# Searching crystals of space group R3m for a crystal with the wanted shear modulus

The question is which of 10 crystals of space group R3m has a shear modulus of 31.86 GPa, within 2.00 GPa. I calculate the shear modulus with MACE-MPA-0 in MACE, one candidate at a time. Earlier calculations give the mean nearest-neighbour distance for each candidate, listed below.

| candidate | mean nearest-neighbour distance (Å) |
|---|---|
| ZnS | 2.3592 |
| AlIn4N5 | 2.0943 |
| ZrNbSiN | 2.3452 |
| TiCrSiN | 2.1462 |
| NbVCS | 2.2327 |
| Al4Bi3AsO12 | 1.9218 |
| SiGe7Sn2 | 2.4883 |
| Li2AlAuAs2 | 2.5342 |
| Zr2Hf2C3N | 2.2978 |
| AlInBiP | 2.5303 |

The choice follows a trend from earlier results for crystals of space group R3m: a larger mean nearest-neighbour distance mostly comes with a lower shear modulus.

First comes Li2AlAuAs2. Its shear modulus is 21.21 GPa.

Since the result lies below the target, I pick SiGe7Sn2, whose mean nearest-neighbour distance is smaller at 2.4883 Å. It gives 28.95 GPa.

The value is too low. Next is ZnS, with a smaller mean nearest-neighbour distance of 2.3592 Å, and it gives 30.80 GPa.

This meets the target 31.86 GPa within the tolerance, and the search ends with this crystal.